This section looks among 9 crystals with the antifluorite structure for one whose Fermi velocity lies within 0.30 ×10⁵ m/s of 4.46 ×10⁵ m/s. Each candidate was calculated in turn with PW91 in FLEUR MaX-R8.1. The geometry of each crystal comes from a prior relaxation with PBEsol. The search draws on the known mean atomic mass of each candidate, given in this table.

```
candidate  mean atomic mass (u)
Fe2P                       47.6
Al2Pt                      83.0
Mg2Sb                      56.8
Rh2P                       78.9
Mg2Cd                      53.7
In2Au                     142.2
Ga2Au                     112.1
Ni2P                       49.5
Al2Au                      83.6
```

Earlier results for crystals with the antifluorite structure show that those with a higher mean atomic mass mostly have a higher Fermi velocity, and I used this to guide the choice.

I began with Ga2Au, which gave 11.19 ×10⁵ m/s.

To bring the value down, I chose Fe2P, whose mean atomic mass is lower at 47.6 u. Its result was 3.44 ×10⁵ m/s.

A straight line through the last two results put the target at a mean atomic mass of about 56.1 u. Of the remaining candidates, Mg2Sb came nearest (56.8 u) and gave 7.64 ×10⁵ m/s.

From the last two results, a linear estimate pointed to a mean atomic mass of about 49.8 u. Among the remaining candidates, Ni2P was closest, with 49.5 u, and its result was 4.61 ×10⁵ m/s.

This crystal is the one that was sought, and the search ended after four runs.